To find which of 11 crystals of space group R3m that contain sulfur reaches a lattice parameter a of 4.11 Å within 0.02 Å, we ran r2SCAN+D4 calculations in VASP, one candidate at a time.

Each candidate's mean atomic mass was available before the search:

| candidate | mean atomic mass (u) |
|---|---|
| Be4CdSe2S3 | 40 |
| Ga2SeS | 63 |
| GaS | 51 |
| BiSbTe2S | 124 |
| CdHgSeS | 106 |
| ZnIn2S4 | 60 |
| Zn4CdSe2S3 | 63 |
| ZnCdSeS | 72 |
| BiSbS3 | 85 |
| ZnCd2HgSe2S2 | 89 |
| InBiS3 | 84 |

For crystals of space group R3m that contain sulfur, earlier results indicated that the lattice parameter a is mostly larger where the mean atomic mass is higher. The choice was guided by this.

We started with BiSbS3, which gave 3.95 Å. The value was below the target. We moved to a higher mean atomic mass and took CdHgSeS (106 u), which gave 4.25 Å. The last two results, on a straight line, pointed to a mean atomic mass of about 96 u. Among those left, ZnCd2HgSe2S2 (89 u) was nearest. Its result was 4.15 Å. After three runs, the search was stopped. The earlier results and the search rule pointed to a mean atomic mass between 85 u and 89 u for a target of 4.11 Å. No untried candidate lay in that interval, and the nearest value found was 4.15 Å, for ZnCd2HgSe2S2.